### Locating the strain along [1-100] under uniaxial stress at which Sb (R-3m) attains a prescribed volume per atom

Calculations with PBE in VASP are used to determine the strain along [1-100] under uniaxial stress at which Sb (R-3m) attains a volume per atom of 31.625 Å³, to within 0.010 Å³. It should be kept in mind that the available settings are restricted to -2.25, -1.5, -0.75 and 0 %, and no calculation can be performed between or beyond them.

We begin at 0 %, where the calculation gives 31.775 Å³. It is known that stretching a crystal usually gives it more volume. With the current value too high, this fixes the side on which the search must continue, and the run with −0.75 % returned 31.697 Å³. Taking the last two results as lying on a straight line gives an estimate of about −1.44 % for the target. The closest setting available is −1.5 %, where the calculation gives 31.628 Å³. The value is within the tolerance, so the search stops at this point.